**Finding a chosen band gap among crystals of space group Cmcm**

The aim is to find, among 9 crystals of space group Cmcm, a crystal whose band gap is 3.10 eV, to within 0.20 eV. Candidates are calculated one after the other using HSE06@PBE in GPAW 26.7.0. All calculations start from structures that had already been relaxed with r2SCAN.

To guide the choice, the mean atomic mass is known for all candidates:

```
candidate  mean atomic mass (u)
Ag2S                       82.6
KAuSe                     105.0
CsRbPt3S4                 103.5
KAuS                       89.4
Al2O3                      20.4
SrTlI3                    134.5
ZrAl2O5                    28.1
SrHfO3                     62.8
BaCaSO                     56.4
```

In earlier results for crystals of space group Cmcm, the ones with a higher mean atomic mass mostly had a smaller band gap. This serves as a guide for the search.

The search starts with CsRbPt3S4, which gives 2.54 eV.

To bring the value up, a crystal with a lower mean atomic mass is needed. KAuS, with a mean atomic mass of 89.4 u, gives 2.96 eV.

So this is the crystal in question, and the search stops after two runs.